This search runs through 8 crystals that contain gallium one at a time, calculating the minimum direct gap with HSEsol in the unnamed code, until one gives 2.27 eV within 0.04 eV. The crystal structures were relaxed beforehand with PBE+D3(BJ). The following table gives the mean atomic mass of each candidate, known before the search.

```
candidate,mean atomic mass (u)
Ga3InS4 (P3m1),57
Ga2SeS (P-6m2),63
GaCuCl4 (P2/m),46
Ga3InSe4 (P3m1),80
Ga8Te2Se3S3 (P3m1),72
Ga3In3TeSe5 (Cm),90
ZnGa2S4 (R-3m),48
Ga3Tl3TeSe5 (Cm),112
```

Previous results on crystals that contain gallium indicate that the minimum direct gap is mostly smaller when the mean atomic mass is higher. This trend directs the search.

1. For Ga3Tl3TeSe5, the first candidate, the minimum direct gap is 0.49 eV.
2. The result falls short of the target. Next comes ZnGa2S4, whose mean atomic mass is lower at 48 u. Result: 2.19 eV.
3. Since the value is below the target, the search moves to a lower mean atomic mass. GaCuCl4, at 46 u, yields 2.26 eV.

The search ends with this crystal.